I looked for one of 11 crystals of space group I-42m with an electronic permittivity of 5.53 within 0.09, calculating the candidates one by one with r2SCAN in the unnamed code.

From earlier calculations, the minimum direct gap of each candidate is as follows:

| candidate | minimum direct gap (eV) |
|---|---|
| K3TaO8 | 4.11 |
| Ga4CN2O | 2.09 |
| KMg2GaS4 | 3.37 |
| SrCaTi2O6 | 2.60 |
| Be2AlCuS4 | 2.74 |
| Mg2AlAgSe4 | 2.46 |
| BeAl2SiAs4 | 1.51 |
| Zn2GaCuS4 | 1.75 |
| ZnGa2SiN4 | 3.01 |
| Mg2GaAuS4 | 2.00 |
| MgCd3S4 | 2.12 |

Earlier results for crystals of space group I-42m show that those with a larger minimum direct gap mostly have a lower electronic permittivity, and I used that to guide the choice.

First up was K3TaO8, at 2.60.

The value falls short, which calls for a smaller minimum direct gap. SrCaTi2O6, with 2.60 eV, gave 5.65.

A straight line through the last two results puts the target at a minimum direct gap of about 2.66 eV. Of those left, Be2AlCuS4 comes nearest with 2.74 eV, and it gave 5.50.

So this is the crystal in question, and the search ended after three runs.